Using Quantum ESPRESSO 7.5 with PBEsol, a series of runs is made to locate the pressure at which the lattice parameter a of ZrHfSe2O2 (Pmm2) matches 3.9399 Å to within 0.0040 Å. The set of permitted settings is limited to 0, 2, 4, 6 and 8 GPa, and any run must use one of these.

Run one is made at 6 GPa and gives 3.8820 Å.

It is known that pressure usually shortens the lattice parameters. With the present value too low, the search therefore moves to 4 GPa, which returns 3.9007 Å.

A straight line through the last two runs reaches the target at about −0.2 GPa. The nearest available setting is 0 GPa, which gives 3.9403 Å.

That lies within tolerance of the target of 3.9399 Å, and the search stops after three runs.